### FeC5O5 (C2/c): pressure required for a target band gap

Question: at which pressure does the band gap of FeC5O5 (C2/c) reach 3.23 eV, within 0.01 eV? Answered by calculations with rVV10 in the unnamed code. The calculations can be done at 0, 1.5, 3 and 4.5 GPa and at no other settings.

First run at 0 GPa: 3.36 eV. The starting setting was the end of the available range, and its value was too high. The search can move in one direction only. Next: 1.5 GPa, giving 3.27 eV. Right direction, too short a step. Run at 3 GPa: 3.23 eV. The target was 3.23 eV, and this result is within tolerance. Done.

Below is a list of each run from first to last.

```
pressure (GPa)  band gap (eV)
0                        3.36
1.5                      3.27
3                        3.23
```